The question is at which biaxial strain in the (001) plane the in-plane stress of AlAgSe2 (I-42d) reaches −0.3 GPa, within 0.1 GPa. I answered it with calculations using PBEsol in Quantum ESPRESSO. Settings other than -1, -0.5, +0.5 and +1 % could not be run, so only those values are covered.

First try: +0.5 %, which gives 0.3 GPa.

Here the physics helps: more stretching needs more tensile stress. With the current value too high, the search moves to −0.5 %, giving −0.3 GPa. With that, the target is met within tolerance and no further runs are needed.